At which pressure the density of Al12CuRu (Amm2) comes to 4.02 g/cm³, within 0.02 g/cm³, is settled here by calculations with PBEsol in VASP. Within this work, runs are possible at 0, 2.5, 5 and 10 GPa and at no other settings.

First, 0 GPa is tried, giving 3.70 g/cm³.
It is known that pressure raises the density. With the present value too low, the next run therefore uses 5 GPa, which yields 3.88 g/cm³.
According to a linear estimate from the last two runs, the target lies near 8.9 GPa. The closest available setting, 10 GPa, gives 4.03 g/cm³.
This meets the target: at 10 GPa, the result is 4.03 g/cm³, reached after three runs.